For Co7Cu2Ag3 (P3m1), the pressure is varied until the volume per atom is 12.704 Å³ within 0.040 Å³. All runs use SevenNet-0 in SevenNet. The available settings are limited to 0, 2.5, 5 and 10 GPa.

At 0 GPa the result is 12.938 Å³. So far the result is too high, and because pressure lowers the volume per atom, the search moves to 5 GPa: 12.515 Å³. By a straight line through the last two runs, the target lies near 2.8 GPa. At 2.5 GPa, the nearest available setting, the result is 12.713 Å³. This is within the tolerance. The search is complete after three runs.

The following table collects the runs in the sequence in which they were performed.

| pressure (GPa) | volume per atom (Å³) |
|---|---|
| 0 | 12.938 |
| 5 | 12.515 |
| 2.5 | 12.713 |